The aim is to find, among 12 crystals with the Heusler structure, one with a longitudinal speed of sound of 5.64 km/s, within 0.10 km/s. Candidates are calculated one after the other with PBEsol in Quantum ESPRESSO. The table lists the volume per atom of every candidate, taken from earlier calculations.

```
candidate  volume per atom (Å³)
LiAl2Pd                  13.807
AlGaRu2                  13.254
LiAlAu2                  14.902
V2ReW                    13.828
LiAg2Si                  14.700
TiVRu2                   13.582
Cs2BrCl                  35.897
Sr2AuP                   25.373
Ca2AuP                   21.801
YPd2Pb                   19.467
Ba2AuP                   29.213
Y2ZnCu                   20.870
```

Among crystals with the Heusler structure, a larger volume per atom has mostly gone with a lower longitudinal speed of sound in earlier results. The search uses this as a guide.

The search starts with Ba2AuP, which gives 3.29 km/s. Too low. A crystal with a smaller volume per atom is chosen, LiAg2Si (14.700 Å³), and gives 4.55 km/s. Since the value is below the target, the search moves to a smaller volume per atom. AlGaRu2, at 13.254 Å³, yields 6.32 km/s. The last two results define a straight line that reaches the target at a volume per atom of about 13.810 Å³. The next candidate, LiAl2Pd (13.807 Å³), gives 6.23 km/s. Above target, so the next candidate is V2ReW, with a larger volume per atom of 13.828 Å³. It gives 5.66 km/s. The crystal meets the criterion, so no further candidate is needed. Total: five runs.